We want the strain along [001] under uniaxial stress at which MnTeSe (P2_1/c) has a maximum atomic spin moment of 3.292 μB, give or take 0.020 μB. To find it we run PBEsol calculations with GPAW. Now, runs can be done at -2.4, -1.2, 0, +1.2 and +2.4 %, but not at any other setting.

We start at 0 %, which gives 3.137 μB. That is too low, and from a single run we can't tell which way to move, so the second run goes at -2.4 %. It gives 2.971 μB. The linear estimate from the last two runs is about +2.2 %. We take +2.4 %, as close as we can get, which gives 3.283 μB. That is close enough, and with three runs made the search is finished.